The goal is to find which of 12 crystals of space group I-4m2 has a band gap of 1.3 eV, within 0.1 eV. The band gap is calculated with r2SCAN+rVV10 in VASP, one candidate at a time. The table below lists the mean nearest-neighbour distance of each candidate. These values come from earlier calculations.

| candidate | mean nearest-neighbour distance (Å) |
|---|---|
| ZnCd2Te3 | 2.7390 |
| SiSn | 2.7678 |
| BaMgAl3 | 2.8986 |
| LaNbSi2O8 | 1.7376 |
| TlAgSe2 | 2.7336 |
| Sc2GeTe4 | 2.9039 |
| Ge2CO2 | 1.8430 |
| ZrGeO4 | 1.9274 |
| NbVO4 | 1.9867 |
| ZrTiO4 | 1.9829 |
| ZrHfO4 | 2.0591 |
| Al2Ga2B3As7 | 2.2501 |

Among crystals of space group I-4m2, a larger mean nearest-neighbour distance mostly goes with a smaller band gap. This is known from earlier results. It helps us choose the next candidate. The first crystal to be calculated is Sc2GeTe4. It gives 0.4 eV. The last result is below the target. So I looked for a smaller mean nearest-neighbour distance. ZnCd2Te3 has a mean nearest-neighbour distance of 2.7390 Å and gives 1.3 eV. This crystal meets the target. No further candidates need to be checked.